We look for the pressure at which SrCu2O3 (Cmmm) has a lattice parameter c of 3.451 Å, within 0.008 Å, and run r2SCAN calculations in the unnamed plane-wave code to find it. The data set contains runs at 0, 1.5, 3 and 4.5 GPa only.

At 1.5 GPa, the first calculation yields 3.471 Å. The current value is too high, and pressure usually shortens the lattice parameters. The search therefore continues with 3 GPa, where it finds 3.433 Å. No setting meets the target. The results at 1.5 GPa and 3 GPa, two neighbouring settings, bracket 3.451 Å, but neither lies within the tolerance. The closest is 3 GPa, with 3.433 Å, and a straight line between the two results reaches the target at about 2.3 GPa.